## Search among crystals of space group P4/mmm for a target density

Using PBE in VASP, we searched among 10 crystals of space group P4/mmm for one whose density is 2.107 g/cm³, allowing a deviation of 0.300 g/cm³, and calculated the candidates one by one. The mean atomic mass of every candidate is already known and is listed in the table below.

```
candidate,mean atomic mass (u)
Al4CoNi3,42.9
Mg3ZrN2,32.0
SrHgN,100.7
NbCrCl,60.1
Ta5Si,155.5
Hf2BeCN2,67.7
SrAuN2,78.2
Ba2Br,118.2
TiSeF2,41.2
Sb3As,110.1
```

Within crystals of space group P4/mmm, earlier results show the mean atomic mass and the density rising together for the most part, with a higher mean atomic mass mostly meaning a higher density, and this informed the order of the search. The first candidate was SrHgN, whose density came out as 4.222 g/cm³. With the value above the target, we moved to SrAuN2, whose mean atomic mass of 78.2 u is lower, and found 8.999 g/cm³. Contrary to the trend we had relied on, SrAuN2 moved the result away from the target, which tells us that more than the mean atomic mass is at work. We went on with the search. With the value above the target, we moved to Mg3ZrN2, whose mean atomic mass of 32.0 u is lower, and found 2.150 g/cm³. This is the crystal that was sought, so the search ended here after three runs.